We are given 9 crystals of 5 elements and wish to find one whose band gap lies within 0.100 eV of 1.019 eV. The band gap is computed for a single candidate at a time, with PBEsol in CP2K 2026.2. Earlier calculations have provided the formation energy for every candidate. These are collected in the following table.

| candidate | formation energy (eV/atom) |
|---|---|
| LaTiAlPbO6 (F-43m) | -2.830 |
| SrCaTiSnO6 (I-4) | -2.707 |
| ZnCd3Te2SeS (Pm) | -0.457 |
| Ba3SrTaNbO9 (P3m1) | -3.059 |
| KSrNbBiO6 (F-43m) | -2.148 |
| BiSbAsPO10 (P1) | -1.203 |
| KBaNbPbO6 (F-43m) | -2.164 |
| ZrTi2VSi6Ge2 (C222) | -0.550 |
| BaSrVGaO6 (F-43m) | -2.591 |

For crystals of 5 elements, earlier results indicate that the band gap is mostly smaller where the formation energy is higher. We let this steer the search. The first candidate is KSrNbBiO6, whose band gap comes out at 0.000 eV. That is too low, so we turn to a crystal with a lower formation energy: Ba3SrTaNbO9, whose formation energy is -3.059 eV/atom. It gives 3.042 eV. From a linear estimate, a formation energy of about -2.453 eV/atom should hit the target. Of the remaining crystals, BaSrVGaO6 is closest at -2.591 eV/atom, and its result is 1.465 eV. The result is above the target. The next candidate should have a higher formation energy, and KBaNbPbO6, at -2.164 eV/atom, gives 1.036 eV. This crystal is therefore the one we wanted, found after four runs.